Calculations with r2SCAN, performed in VASP 6.6.1, are used to locate the biaxial strain in the (110) plane at which Cu3AsSe4 (I-42m) has a mean nearest-neighbour distance of 2.3969 Å, within 0.0006 Å. Calculations are available only at the following settings: 0, +0.5, +1 and +1.5 %.

At +1.5 %, the starting point, the calculation returns 2.4044 Å. It is well established that stretching a crystal usually moves its atoms apart. As the current result was too high, the setting +0.5 % was the sensible next choice, and it returned 2.3967 Å.

The result falls within the tolerance, which concludes the search. Interpolation suggests that the precise value of 2.3969 Å lies at around +0.526 %.